At which biaxial strain in the (001) plane does HfTi2NbO8 (Pmmm) have a density of 6.082 g/cm³? A deviation of up to 0.020 g/cm³ is accepted. The search uses PBEsol calculations run in VASP 6.6.1. Only the settings -1, 0, +1 and +2 % are available for runs.

The search starts at −1 %. The result is 6.216 g/cm³. The current value is too high. It is known that stretching a crystal usually lowers its density. The next setting is chosen on that basis. The run uses +1 %. It gives 6.028 g/cm³. A linear estimate from the last two runs gives about +0.4 %. The closest setting available is 0 %. The run there gives 6.122 g/cm³. The search ends without a match. The target, 6.082 g/cm³, falls between the results for 0 % and +1 %. These two settings are adjacent. Neither lies within the tolerance. The best result is 6.122 g/cm³, obtained with 0 %. Interpolating linearly gives about +0.4 %.

The table that follows records each run of the procedure above in its order of execution.

```json
[
  {"strain (%)": -1, "density (g/cm³)": 6.216},
  {"strain (%)": 1, "density (g/cm³)": 6.028},
  {"strain (%)": 0, "density (g/cm³)": 6.122}
]
```